Objective: the strain along [001] under uniaxial stress at which Fe5Co4Ni3Pt2 (P4mm) has a transverse strain of −1.3 %, to within 0.1 %. Method: PBE as implemented in VASP. Calculations are available only at the following settings: -3, -1.5, +1.5 and +3 %.

The search starts at −3 %, giving 1.3 %.
It is known that a crystal that is stretched in one direction usually shrinks across it. As the value so far is too high, the search moves to −1.5 %, which gives 0.6 %.
A straight line through the last two runs reaches the target at about +2.6 %. The nearest available setting, +3 %, gives −1.3 %.
Result: +3 %, giving −1.3 % (target −1.3 %). Total: three runs.